The target is a minimum direct gap of 0.7 eV, with a tolerance of 0.1 eV. There are 10 crystals of four elements to choose from. We calculate them one at a time, with PBEsol in VASP.

For each candidate, the mean nearest-neighbour distance has been calculated before. These values are collected below.

```
candidate,mean nearest-neighbour distance (Å)
NaLiCu2Te2 (P-3m1),2.73
ScAl2GaN4 (P2/m),2.06
Hg3PBrO4 (P2_13),1.93
Ga3InCu4O8 (P-3m1),1.89
La2Lu2N3F3 (Pm),2.29
RbYSeO (Pmm2),2.46
SiGeS2O2 (C2),1.86
RbCOF3 (P2_1/c),1.60
ZrGePbO6 (P2),1.84
ZrSi3Ge2N8 (Cc),1.77
```

We can use earlier results for crystals of four elements. In these, a larger mean nearest-neighbour distance usually comes with a smaller minimum direct gap. So the mean nearest-neighbour distance helps us choose.

Our first choice is La2Lu2N3F3. For it we obtain 2.0 eV.

The target is lower than this. We move to a crystal with a larger mean nearest-neighbour distance. That is RbYSeO, at 2.46 Å. The result is 0.8 eV.

This crystal is the one we wanted. The search ends after two runs.